The target is a maximum zone-centre phonon frequency without LO shift of 348.85 cm⁻¹, within 20.00 cm⁻¹, among 14 crystals that contain magnesium. Calculations with MACE-MPA-0 in MACE 0.3.16 were done for one candidate at a time. The table below gives the mean atomic mass of every candidate, which was known beforehand.

| candidate | structure | mean atomic mass (u) |
|---|---|---|
| MgSnPb2Te4 | P2/m | 133.48 |
| Mg2ScTaO6 | Pmm2 | 37.05 |
| Mg4Te3Se | P-4m2 | 69.87 |
| KYMgN2 | P-4m2 | 36.06 |
| MgOsO3 | R-3 | 52.51 |
| Mg3CoF8 | Cmmm | 23.65 |
| MgZn2PbTe4 | P-4m2 | 109.08 |
| MgZn3Cd2O6 | Cm | 45.10 |
| MgMn2GaNi4 | R-3m | 54.83 |
| MgHfO3 | I4/mcm | 50.16 |
| MgTe | P6_422 | 75.95 |
| Mg3Si2GeAs6 | P31m | 54.27 |
| MgZnCd2S4 | P222_1 | 55.34 |
| MgIn2SnO6 | P-6m2 | 46.86 |

Previous results indicate that, for crystals that contain magnesium, those with a higher mean atomic mass tend to have a lower maximum zone-centre phonon frequency without LO shift. I used this to select the candidates.

The search started with MgZn3Cd2O6, giving a maximum zone-centre phonon frequency without LO shift of 511.38 cm⁻¹. The value is above the target, so the next candidate has a higher mean atomic mass. This is Mg4Te3Se (69.87 u), which gives 274.05 cm⁻¹. The last two results give a linear estimate of about 62.06 u for the mean atomic mass. Among those left, MgZnCd2S4 comes nearest at 55.34 u, and its result is 343.52 cm⁻¹. This is within the tolerance, so this crystal is the one that was being looked for.